For Mg2In2CdSiO8 (Cm), I want to know at which biaxial strain in the (001) plane the volume per atom equals 12.114 Å³ to within 0.020 Å³. I run UPET 0.3.1 with PET-OMAD-S at a series of settings to find out. Runs are possible only at -1.6, -0.8, 0, +0.8 and +1.6 %, so the answer has to come from these settings.

At −1.6 % I get 11.809 Å³. The value so far was too low. Since stretching a crystal usually gives it more volume, I moved to 0 %, on the side this points to, and obtained 11.960 Å³. The linear estimate from the last two runs is about +1.63 %. At +1.6 %, the nearest setting I can use, the result is 12.123 Å³. Since this is within the tolerance, no further runs were needed.